**Finding a target work function among films that contain germanium**

Among 10 films that contain germanium, one with a work function of 4.552 eV, within 0.030 eV, is sought. Calculations use PBEsol in Quantum ESPRESSO, for one candidate at a time. Earlier calculations provide the mean nearest-neighbour distance for each candidate, as listed in the table.

| candidate | crystal structure | film | mean nearest-neighbour distance (Å) |
|---|---|---|---|
| GeO2(001) | I4_1/amd | 13.7 Å | 1.884 |
| TiPtSiGe(100) | – | 7 Å, Pt at the surface | 2.468 |
| Si2GeC(010) | Cm | 5.1 Å | 1.991 |
| CoNiGe2(010) | Pmc2_1 | 5.9 Å | 2.281 |
| HfTiGe2(010) | Amm2 | 5.7 Å | 2.656 |
| ZrTiSi2Ge2(110) | F222 | 6.5 Å | 2.514 |
| TiGe2(010) | – | 11 Å, Ge at the surface | 2.594 |
| WMoSi2Ge2(100) | C2/m | 12.0 Å | 2.591 |
| PtGe2(010) | – | 12 Å, Ge at the surface | 2.476 |
| MnAlGe(100) | P4/nmm | 3.9 Å | 2.498 |

Earlier results for films that contain germanium show that those with a larger mean nearest-neighbour distance mostly have a smaller work function. This guides the choice of candidate. The search begins with TiPtSiGe(100), which gives a work function of 4.955 eV. This is too high. So a crystal with a larger mean nearest-neighbour distance is next: WMoSi2Ge2(100), with a mean nearest-neighbour distance of 2.591 Å. It gives 4.482 eV. This is too low. So a crystal with a smaller mean nearest-neighbour distance is next: ZrTiSi2Ge2(110), with a mean nearest-neighbour distance of 2.514 Å. It gives 4.331 eV. For ZrTiSi2Ge2(110), the value moved away from the target, contrary to the rule of thumb. The mean nearest-neighbour distance alone does not decide the result. We continue. Since the result is too low, PtGe2(010) comes next. Its mean nearest-neighbour distance of 2.476 Å is smaller. The calculation gives 4.620 eV. The result is too high. We turn to a larger mean nearest-neighbour distance and choose MnAlGe(100) (2.498 Å). It yields 4.531 eV. The crystal matches the target within the tolerance. The search ends.